Goal: find the biaxial strain in the (001) plane at which the density of CoCu4IrWMo (Amm2) reaches 12.393 g/cm³, within 0.009 g/cm³. We run PET-OMat-S calculations in UPET. We can run the calculations only at -1, -0.5, 0, +0.5 and +1 %.

Starting point 0 %. Result: 12.353 g/cm³.

The current value is too low. Because stretching a crystal usually lowers its density, the search continues with -1 % and gets 12.438 g/cm³.

The linear estimate from the last two runs points to -0.47 %. We run at -0.5 %, the closest setting we have, and get 12.397 g/cm³.

This is within the tolerance, so the search stops here.

All runs so far appear here in order:

| strain (%) | density (g/cm³) |
|---|---|
| 0 | 12.353 |
| -1 | 12.438 |
| -0.5 | 12.397 |